Suppose we need the density of MnPbO4 (Cmmm) to be 7.834 g/cm³, within 0.020 g/cm³. Calculations with AM05 in SIESTA tell us which biaxial strain in the (001) plane achieves this. Calculations are available only at the following settings: -3.6, -2.4, -1.2 and 0 %.

At -3.6 %, the first run gives 7.945 g/cm³. With the result too high, we can rely on a simple physical fact: stretching a crystal usually lowers its density. The setting that this suggests next is -2.4 %, and it gives 7.833 g/cm³. This is within the tolerance, so the search ends here after two runs. Exactly 7.834 g/cm³ would correspond, by interpolation between the runs, to about -2.41 %.